Finding the strain along [0001] under uniaxial stress that gives Na6BiSb (P-6m2) a chosen minimum direct gap

We want to find the strain along [0001] under uniaxial stress at which the minimum direct gap of Na6BiSb (P-6m2) reaches 1.170 eV, within 0.007 eV. To answer this, we run PBE0 calculations in VASP. All structures had first been relaxed with PBEsol, and the calculations were then done on those structures. Calculations can be run only at the settings -1, 0, +1 and +2 %.

Our starting point is -1 %. There the result is 1.256 eV. Too high at the first, end-of-range setting. That leaves settings on one side only. The next, 0 %, gives 1.213 eV.

If we draw a straight line through the last two results, it meets the target near +1.0 %. We therefore run at +1 %, the closest available setting, and obtain 1.170 eV. That lies close enough to the target of 1.170 eV, and the search is complete after three runs.